The search looked for a volume per atom of 29.375 Å³, within 0.700 Å³, among 13 crystals of two elements. Each candidate was calculated in turn in VASP 6.6.1 at the PBE+rVV10L level. Each candidate's mean atomic mass had been known before the search and is given here.

```
candidate             mean atomic mass (u)
SnAs (rock salt)                     96.82
RhTe2 (CdI2 type)                   119.37
TaC (zinc blende)                    96.48
ZrN (NiAs type)                      52.62
ZrC (rock salt)                      51.62
MgBr2 (CdI2 type)                    61.37
ScHf (Cmmm)                         111.72
RuSe2 (Pa-3)                         86.34
Ta2Ni (antifluorite)                140.20
SiC (P3m1)                           20.05
WC (WC type)                         97.93
HfTi (Cmmm)                         113.18
Pb4As (I4/mmm)                      180.74
```

For crystals of two elements, earlier results indicated that the volume per atom was mostly larger where the mean atomic mass was higher. This rule guided the search.

The search began with Ta2Ni, which gave 17.411 Å³. To raise the value, Pb4As was calculated next, its mean atomic mass being 180.74 u and thus higher. The result was 28.957 Å³. As this crystal met the target of 29.375 Å³, it was taken as the result of the search.